**A target band gap among crystals that contain sulfur**

Which of 11 crystals that contain sulfur has a band gap of 4.356 eV, within 0.100 eV? We calculated the band gap for one candidate at a time with PBE0@PBE in GPAW. Before the calculations, the structures were relaxed using r2SCAN. Known values of the mean atomic mass for the candidates are as follows.

```
candidate	structure	mean atomic mass (u)
Mg4TeS3	Pm	40.12
Mg3Se2S	P3m1	43.82
GeSnSeS3	P1	61.08
Na2GeS3	Cmc2_1	35.80
Pb2TeS	Cm	143.51
Mg2Zn2SeS3	Cm	44.32
Mg3Zn3Cd2S8	Cmm2	46.90
TaTlS3	Pnma	96.30
BeCd2SeS2	Imm2	62.82
ZnHgS2	P6_3mc	82.52
Cd4TeSeS2	Pmm2	90.04
```

Earlier results for crystals that contain sulfur suggest that the band gap is mostly smaller where the mean atomic mass is higher, and the search uses this as a guide.

First up is Cd4TeSeS2: its band gap comes out at 1.889 eV. Below the target, hence a lower mean atomic mass: Na2GeS3, with 35.80 u, gives 4.283 eV. This crystal matches the target of 4.356 eV, and the search stops.